Screening of point defects in crystals that contain tungsten for a target substitution energy

Among 10 point defects in crystals that contain tungsten, we seek a crystal whose substitution energy equals 1.359 eV to within 0.080 eV. Candidates are calculated one after the other with PET-OMAD-S+D3(BJ), using UPET.

From earlier calculations, the distance to the site's neighbours of the candidates is as follows.

```
candidate	crystal structure	defect	mean distance to neighbours (Å)
WMoS4	P-6m2	Bi-doped, cell of 24 atoms	2.63
WSeS	P-6m2	Mo-doped, cell of 24 atoms	2.40
WMoTe2Se2	P3m1	I-doped, cell of 24 atoms	2.70
WS2	P6_3/mmc	Te-doped, cell of 24 atoms	2.68
WMoSeS3	Pm	P-doped, cell of 24 atoms	2.43
WMoSe4	P-6m2	S-doped, cell of 24 atoms	2.39
W3MoS8	Imm2	Re-doped, cell of 24 atoms	2.37
WMo3S8	Pmm2	As-doped, cell of 24 atoms	2.54
WTeSe	P-6m2	Bi-doped, cell of 24 atoms	2.80
W4SeS7	P3m1	P-doped, cell of 48 atoms	2.44
```

Among point defects in crystals that contain tungsten, a larger distance to the site's neighbours has mostly gone with a higher substitution energy in earlier results, and the choice is made accordingly.

1. Starting with Mo-doped WSeS, one obtains -0.232 eV.
2. The value lies below the target. Choosing a larger distance to the site's neighbours, the next candidate is As-doped WMo3S8 at 2.54 Å, giving 1.741 eV.
3. Since the value is too high, the search moves to a smaller distance to the site's neighbours and takes P-doped W4SeS7 (2.44 Å), which yields 0.732 eV.

No match was found. The distance to the site's neighbours of the wanted crystal should fall between 2.44 Å and 2.54 Å, judging by the results so far and the guiding rule, and no candidate left untried lies in that interval. Among the crystals computed in three runs, As-doped WMo3S8 came closest, with 1.741 eV.